Question for this entry: at which strain along [010] under uniaxial stress does the volume per atom of Sc2S3 (C2/m) come to 20.364 Å³ (within 0.010 Å³)? I answer it with PBEsol runs in GPAW 26.7.0. I can only run the calculations at -2.25, -1.5, -0.75 and 0 %.

First setting tried: 0 %. Result: 20.600 Å³.

The current value is too high, and stretching a crystal usually gives it more volume. That points me to −1.5 %, which came out at 20.441 Å³.

Drawing a straight line through the last two points puts the target near −2.23 %. At −2.25 %, the nearest available, the result is 20.360 Å³.

That matches 20.364 Å³ within tolerance. Done.